Target: a surface energy of 1.379 J/m² (within 0.030 J/m²) among 14 films that contain indium. Candidates are calculated one at a time with PET-MAD-S 1.6+D3(BJ) using UPET.

Known mean nearest-neighbour distance of the candidates, from earlier calculations:

| candidate | crystal structure | film | mean nearest-neighbour distance (Å) |
|---|---|---|---|
| InCuSe2(110) | I-42d | 8.3 Å | 2.411 |
| In3AsP2(010) | Imm2 | 19.2 Å | 2.548 |
| In2CS(11-20) | P3m1 | 7.6 Å | 2.238 |
| AlInO3(10-10) | P6_3/mmc | 11.3 Å | 1.907 |
| AlGaInSb3(100) | Imm2 | 6.7 Å | 2.679 |
| InCuO2(10-10) | R-3m | 5.8 Å | 1.861 |
| Al2InBP4(11-20) | P3m1 | 5.6 Å | 2.205 |
| AlGaInAs3(11-20) | P3m1 | 10.4 Å | 2.465 |
| AlGaIn2P4(11-20) | P3m1 | 4.0 Å | 2.367 |
| GaIn2SbAs2(11-20) | P3m1 | 6.6 Å | 2.559 |
| GaIn4As5(010) | Imm2 | 10.8 Å | 2.559 |
| Al2Ga3InSb6(010) | Cm | 13.1 Å | 2.656 |
| AlIn2As2P(010) | Cm | 6.2 Å | 2.450 |
| SrIn2P2(11-20) | P6_3/mmc | 4.1 Å | 2.578 |

Within films that contain indium, earlier data link a larger mean nearest-neighbour distance with a lower surface energy in most cases. This guides the choice, and the rule is not applied beyond films that contain indium.

Starting with In2CS(11-20), the calculated surface energy is 0.988 J/m². Too low: the search moves to a smaller mean nearest-neighbour distance, choosing AlInO3(10-10) (1.907 Å). The result is 1.386 J/m². With this result the crystal meets the target of 1.379 J/m², after two runs in all.